Search over share of Ti replaced by Sn for a chosen density of TiO2 (I4_1/amd)

This section looks for the share of Ti replaced by Sn that gives TiO2 (I4_1/amd) a density of 3.8 g/cm³, within 0.1 g/cm³. All runs use r2SCAN in the unnamed plane-wave code. Calculations are available only at 0, 25, 50, 75 and 100 %.

Run 1 is at 50 % and gives 5.1 g/cm³.

The result is too high. A single run cannot show the direction. The next run is at 0 %, and it gives 3.9 g/cm³.

The result matches the target of 3.8 g/cm³ within the tolerance. No further run is needed.